Dependence of the volume per atom of GeSn4Te3S2 (I4mm) on pressure

Calculations with r2SCAN in VASP are used to locate the pressure at which the volume per atom of GeSn4Te3S2 (I4mm) equals 29.1 Å³ to within 0.1 Å³. Runs are available only at 0, 0.5, 1 and 1.5 GPa.

We begin at 1.5 GPa and obtain 28.0 Å³. Because pressure lowers the volume per atom, a value that is too low calls for a move toward 1 GPa. That run gives 28.3 Å³. From the last two runs, a straight line places the target at roughly -0.33 GPa, so the nearest available setting, 0 GPa, is run next and gives 29.1 Å³. This is within the tolerance, and the search ends.

The following table gives every run in the sequence in which it was carried out.

| pressure (GPa) | volume per atom (Å³) |
|---|---|
| 1.5 | 28.0 |
| 1 | 28.3 |
| 0 | 29.1 |